The band gap of Zn3TeSeS (P3m1) should come to 0.37 eV (tolerance 0.01 eV). The biaxial strain in the (0001) plane is varied, and each setting is calculated with PBE in FLEUR. We can set up runs at -1.5, -0.75, 0, +0.75 and +1.5 % and at no other setting.

The first setting tried is 0 %, which gives 0.32 eV. Since the value is too low and the trend is unknown, a test run follows at +1.5 %: 0.37 eV. This meets the target of 0.37 eV. Search ends.